Finding the biaxial strain in the (001) plane that gives MgZnO2 (Pmn2_1) the density we want

We now use VASP 6.6.1 and PBEsol to find out at what biaxial strain in the (001) plane the density of MgZnO2 (Pmn2_1) comes to 4.347 g/cm³, allowing a tolerance of 0.007 g/cm³. You cannot pick any setting you like, though. A run can be carried out at -2, -1, 0, +1 and +2 % only.

Our first calculation is at 0 %. The result is 4.260 g/cm³.

With the value currently too low, we can use the fact that stretching a crystal usually lowers its density. This points us to -2 %, which gives 4.346 g/cm³.

This lies within the tolerance, so the search is finished after two runs.